The aim here is to find the thickness of a film with (10-10) faces at which MgSe (wurtzite) has a minimum direct gap of 2.602 eV, within 0.010 eV. The minimum direct gap was calculated with PBEsol in GPAW. Runs could be performed only at 7.3, 11, 14.6 and 18.3 Å.

At 7.3 Å, the first calculation yields 2.732 eV. Because the first run was made at an extreme setting and its value came out too high, the search can move in one direction only. With 11 Å, the result is 2.598 eV. With this, the target of 2.602 eV is met within the tolerance, and the search is finished after two runs.